The task is to find the pressure that gives TeO3 (R-3c) a maximum zone-centre phonon frequency without LO shift of 720.02 cm⁻¹ within 4.00 cm⁻¹. Each run is a PBE+D3(BJ) calculation in CP2K 2026.2. Runs are restricted to the following settings: 0, 5, 10 and 15 GPa.

At 0 GPa, the first calculation gives 649.57 cm⁻¹. The opening run was at the limit of the settings and gave too low a value. All other settings are therefore on the same side, and 5 GPa came next. It returned 676.10 cm⁻¹. The straight line through the two most recent points crosses the target at about 13.3 GPa. Running at 15 GPa, the nearest option, gives 720.12 cm⁻¹. With this result inside the tolerance, the search is complete after three runs.